We search for the biaxial strain in the (001) plane that brings the minimum direct gap of SrTiO3 (I4/mcm) to 4.241 eV. The tolerance is 0.010 eV. All runs use PBEsol0 in VASP 6.6.1. All structures come from an earlier relaxation with PBEsol. The runs are limited to -3, -2, -1 and 0 %.

A run at 0 % comes first. It gives 4.064 eV. The first run at an extreme setting gave a value that was too low. This leaves settings on one side only. We therefore try −1 %. The result is 4.152 eV.

By a linear estimate, the target lies at about −2.0 %. The next run is at −2 %, the nearest available setting. It yields 4.244 eV. With 4.244 eV at −2 %, the target is met after three runs.